Ta5Si3 (I4/mcm): in-plane stress as controlled by biaxial strain in the (001) plane

The aim is to find the biaxial strain in the (001) plane at which Ta5Si3 (I4/mcm) has an in-plane stress of -1.39 GPa (tolerance 0.30 GPa). Calculations were run with SevenNet-l3i5 in SevenNet. The available settings are limited to -1, -0.5, +0.5 and +1 %.

Run 1 is at +1 % and gives 2.76 GPa.

The value so far is too high. Since more stretching needs more tensile stress, the next run used +0.5 %, which gave 1.41 GPa.

From a linear estimate the target should lie at roughly -0.54 %. The run is made at -0.5 %, the closest available setting, and returns -1.45 GPa.

That lies close enough to -1.39 GPa, and the search stops after three runs.